The target is an elastic constant C13 of 44.8 GPa, within 2.0 GPa, among 11 crystals that contain gallium. Calculations with r2SCAN+D3(BJ)-ATM in the unnamed plane-wave code were done for one candidate at a time.

The volume per atom of each candidate is already known from earlier calculations and is listed in the table below.

| candidate | volume per atom (Å³) |
|---|---|
| Ga3InTeSe3 (P3m1) | 27.408 |
| GaAlAs2 (P-4m2) | 22.576 |
| Ga3InTe2Se2 (P3m1) | 28.829 |
| GaSe (P6_3/mmc) | 24.772 |
| Ga3Sb2As (I-4m2) | 26.414 |
| GaTe (P6_3/mmc) | 30.700 |
| Ga3Sb2P (I-4m2) | 25.450 |
| AlGa2As2P (P3m1) | 21.723 |
| GaS (R-3m) | 21.745 |
| Ga2SbAs (P3m1) | 25.484 |
| GaBPN (P3m1) | 11.699 |

Earlier results for crystals that contain gallium show that those with a larger volume per atom mostly have a lower elastic constant C13, and this was used to guide the choice of candidates.

The first candidate is GaAlAs2, and its elastic constant C13 comes out as 55.0 GPa. As this is too high, a crystal with a larger volume per atom was needed, and Ga3Sb2P, at 25.450 Å³, gives 44.9 GPa. This is within the tolerance, so this crystal is the one that was being looked for.